### Finding the pressure that gives Li2O (antifluorite) a target minimum optical phonon frequency

We determine the pressure at which Li2O (antifluorite) has a minimum optical phonon frequency of 489.60 cm⁻¹. The tolerance is 4.00 cm⁻¹. Calculations use PBEsol as implemented in Quantum ESPRESSO. Calculations are available only at 0, 2.5, 5 and 10 GPa.

We start at 0 GPa. This gives 444.87 cm⁻¹.

The first run used a setting at one end of the range and gave a value that is too low. Only settings on one side remain. The next run therefore uses 2.5 GPa, which gives 469.38 cm⁻¹.

Fitting a straight line to the last two points gives roughly 4.6 GPa. The nearest setting we can use is 5 GPa. It returns 491.05 cm⁻¹.

This is within the tolerance, so no further run is needed.